At which biaxial strain in the (001) plane does the volume per atom of In4As2PN (Cm) come to 24.6 Å³, within a tolerance of 0.1 Å³? Calculations with PBE, carried out in the unnamed code, are used to answer this. Runs were possible at -1, 0, +1 and +2 % only, and the discussion below is confined to these settings.

The search begins at 0 %, where the result is 24.9 Å³.

At -1 %, the calculation gives 24.6 Å³. This setting was selected because the preceding value was too high and because stretching a crystal usually gives it more volume. With this result, the target of 24.6 Å³ is met within the tolerance, and the search concludes after two runs.